## Locating a crystal with a specified longitudinal speed of sound among crystals that contain niobium

Calculations with PET-OMat-S in UPET 0.3.1 were made, one candidate at a time, to find which of 9 crystals that contain niobium reached a longitudinal speed of sound of 4.983 km/s, within 0.100 km/s. The mean nearest-neighbour distance of each candidate was already known from earlier calculations and is listed below.

| candidate | mean nearest-neighbour distance (Å) |
|---|---|
| HfNbO4 (P2_1) | 2.08 |
| ZrNb2MoN4 (Cm) | 2.22 |
| HfNbCN (I4_1md) | 2.24 |
| TaNbGe2BiSb (Imm2) | 2.80 |
| HfNbSi2 (R-3m) | 2.61 |
| Nb4CN3 (Pm-3m) | 2.23 |
| ZrNbN2 (C2/m) | 2.23 |
| NbGa2Ni9 (P4/mmm) | 2.53 |
| HfNbAs4 (Cm) | 2.68 |

For crystals that contain niobium, a larger mean nearest-neighbour distance had mostly coincided with a lower longitudinal speed of sound in earlier results, so candidates were selected with this in mind.

The calculation for ZrNbN2, the first candidate, gave 7.190 km/s.

Since the result was too high, the next candidate was chosen with a larger mean nearest-neighbour distance. This was HfNbAs4 (2.68 Å), which gave 4.506 km/s.

A straight line through the last two results placed the target at a mean nearest-neighbour distance of about 2.60 Å. Of the remaining candidates, HfNbSi2 came nearest, with 2.61 Å, and gave 4.932 km/s.

It was thus the crystal the search had aimed at, and no further candidates were examined.